The task is to find out at which share of Ge replaced by P the distance to the site's neighbours of Si3Ge5Pb2 (I-4m2) equals 2.5205 Å, within 0.0010 Å, using calculations with PBEsol in the unnamed code. For this question, the runs are limited to 0, 4, 10 and 20 %. Other settings cannot be computed here.

Our first run is at 0 %. It gives 2.5553 Å.
Here is what we know so far: the first run used the end of the range, and its value is too high. The remaining settings all lie on one side of it. Trying 4 % next, we get 2.5203 Å.
Good, that lies within the tolerance of the target value. The search ends here.
Interpolating between the runs, the value would be exactly 2.5205 Å at about 3.98 %.